Which of 11 crystals of space group P2 had a minimum optical phonon frequency of 35.95 cm⁻¹, within 3.00 cm⁻¹? To find out, we calculated the minimum optical phonon frequency of one candidate at a time, using PET-OMat-S in UPET.

The following table shows the bulk modulus for each candidate, taken from earlier calculations.

| candidate | bulk modulus (GPa) |
|---|---|
| TiTaNbSi6 | 164 |
| MgHgW2O8 | 116 |
| MgZnW2O8 | 136 |
| HfTi2SnO8 | 171 |
| Zr2TiMoSi8 | 141 |
| NiAuSn6Bi2 | 48 |
| MgZnTe2O8 | 123 |
| GaCuW2O8 | 150 |
| Cd6TeSe3S2 | 48 |
| HfTi2MoO8 | 176 |
| MgCdW2O8 | 124 |

Among crystals of space group P2, a higher bulk modulus had mostly gone together with a higher minimum optical phonon frequency in earlier results. This pattern helped us decide which candidate to try.

1. The search started with HfTi2MoO8. The calculation gave 112.75 cm⁻¹.
2. The result was above the target. We therefore picked MgHgW2O8, with a lower bulk modulus of 116 GPa, and got 78.71 cm⁻¹.
3. Since the value was too high, the next candidate needed a lower bulk modulus. We took NiAuSn6Bi2 (48 GPa), which gave 36.83 cm⁻¹.

This was the crystal we had been looking for, so the search stopped here.